### Tuning the minimum direct gap of PtS (P4_2/mmc) by biaxial strain in the (001) plane

For PtS (P4_2/mmc), we look for the biaxial strain in the (001) plane that gives a minimum direct gap of 0.493 eV within 0.010 eV. The minimum direct gap is calculated with r2SCAN, using GPAW 26.7.0. The available settings are -4.5, -3, -1.5 and 0 %. Values between them cannot be run.

Run 1 is at -3 % and gives 0.590 eV. The value is above the target. With only one run we cannot tell which way to move, so we try -4.5 %. The result is 0.492 eV. The result meets the target of 0.493 eV within the tolerance. The search stops here.